**Selecting among crystals of space group P2/m by transverse speed of sound**

Goal: a transverse speed of sound of 4.468 km/s, within 0.090 km/s, among 11 crystals of space group P2/m. Candidates are calculated singly with SevenNet-l3i5 in SevenNet. The volume per atom of every candidate is already known from earlier calculations. The table lists these values.

```
candidate  volume per atom (Å³)
HfV2MoN4                  9.971
ZrCrAgTe4                28.471
TiMo3N4                  10.089
TiTaV2C4                  9.881
ScGaSnO5                 12.936
CoNi4Ru3                 11.991
AlGaSnO5                 11.696
MnCoB8                    7.298
NbMo3                    16.424
HfTiTa2N4                10.757
Mg4HfSnO8                11.559
```

Guide for the search: in earlier results for crystals of space group P2/m, a larger volume per atom mostly came with a lower transverse speed of sound. Starting with ZrCrAgTe4, the transverse speed of sound comes out as 1.311 km/s. Too low, so we move to a smaller volume per atom. For Mg4HfSnO8, with 11.559 Å³, the result is 3.623 km/s. The value falls short of the target. A crystal with a smaller volume per atom is next, MnCoB8 with 7.298 Å³, and it gives 5.005 km/s. Linear estimate for the volume per atom: about 8.954 Å³. The nearest remaining candidate, TiTaV2C4 at 9.881 Å³, gives 4.507 km/s. That meets the tolerance. The search ends here after four runs.